# Search of sheets that contain selenium by interlayer binding energy

We look for a crystal with an interlayer binding energy of 0.324 J/m², allowing 0.006 J/m². There are 9 candidates, all sheets that contain selenium. The calculations use r2SCAN+rVV10 in VASP, one candidate at a time. Earlier calculations give the layer spacing of each candidate. The table lists them.

| candidate | form | layer spacing (Å) |
|---|---|---|
| HfTeSe | turned 180°, Se over Te | 7.1954 |
| Ge2BiSbSe5 | parallel, Se over Se | 17.1466 |
| PtSeS | parallel, Se over Se | 5.3253 |
| PtSe2 | parallel, Se over Pt | 5.7970 |
| TaSe2 | turned 180°, Se over a hollow | 6.4286 |
| GeSb2Se4 | parallel, Se over Se | 14.1664 |
| ZrSeS | turned 180°, S over Zr | 6.1317 |
| InSe | parallel, Se over Se | 9.2353 |
| BiSbTe2Se | parallel, Te over Se | 10.2494 |

We choose by layer spacing. For sheets that contain selenium, a larger layer spacing has mostly gone with a lower interlayer binding energy.

Start with Ge2BiSbSe5. The result is 0.182 J/m². That is too low. So a crystal with a smaller layer spacing is next: InSe, with 9.2353 Å. It gives 0.132 J/m². The rule of thumb did not hold for InSe. Its result moved away from the target. The layer spacing is not all that counts. The search goes on. Since the value is too low, the search moves to a smaller layer spacing. The choice is PtSeS (5.3253 Å), which gives 0.324 J/m². This crystal fits. The search stops here.